Among 14 crystals that contain tungsten, the crystal with a mean nearest-neighbour distance of 2.47 Å, within 0.03 Å, was searched for by calculating candidates individually with PBEsol in Quantum ESPRESSO.

The mean atomic mass, which is already known for every candidate, is listed below.

```
candidate          mean atomic mass (u)
W3SiC4 (P-43m)                     78.5
Ta2Nb2WGe5 (R-3m)                 109.5
Rb2WCl6 (Fm-3m)                    63.1
Ta3WC4 (Pmmm)                      96.8
IrWO4 (I4_1md)                     73.3
ScCuW2O8 (P2)                      50.3
HfWO5 (Pmn2_1)                     63.2
WSe3 (P6/mmm)                     105.2
TiWN (P4/nmm)                      81.9
VWN2 (Pmm2)                        65.7
Ta2WN3 (P3)                        98.0
TaNb2W5 (I4/mmm)                  160.7
WMoTeO9 (P2/m)                     45.9
TiCo4W (F-43m)                     77.9
```

Among crystals that contain tungsten, earlier results show that a higher mean atomic mass generally goes with a larger mean nearest-neighbour distance. This trend guided the choice of candidates.

IrWO4 was calculated first, with a mean nearest-neighbour distance of 1.96 Å. With the result below the target, the search moved to Ta2Nb2WGe5, whose mean atomic mass is higher at 109.5 u, and obtained 2.58 Å. Fitting a straight line to the last two results suggests a mean atomic mass of roughly 103.1 u. WSe3, at 105.2 u, is the closest of the candidates left and gave 2.45 Å. As the value lies within the tolerance, this is the crystal sought, found after three runs.